The task is to find which of 14 crystals that contain germanium has a minimum direct gap of 2.13 eV, within 0.20 eV. The minimum direct gap is calculated for one candidate at a time, with WC in GPAW. The crystal structures were relaxed beforehand with PBEsol. The table below gives the known mean atomic mass of each candidate.

```
candidate   structure  mean atomic mass (u)
Mg2SiGeO6          Cc                  24.5
Ti2GeO6            C2                  29.4
SiGeO4           P6_3                  27.5
CdGeO3           R-3c                  46.6
Si3GeO8            C2                  23.7
Li2WGeO6         P4/m                  36.6
MgGe2SnN4          Cm                  43.0
HfSi3Ge2N8         C2                  37.1
ZrSi3Ge2N8         C2                  30.9
GeSnS4            I-4                  53.3
LiGeBO4           I-4                  22.1
Ge3SnSe8          P-4                  80.7
Ge3PbSe4           Cm                  92.6
GeO2         I4_1/amd                  34.9
```

Among crystals that contain germanium, a higher mean atomic mass mostly goes with a smaller minimum direct gap. Earlier results show this. The choice of candidate follows from it.

Ti2GeO6 is calculated first. Its minimum direct gap is 3.88 eV. Too high. The next pick is GeSnS4, whose mean atomic mass is higher, at 53.3 u. The result is 2.02 eV. It matches the target of 2.13 eV. The search stops after two runs.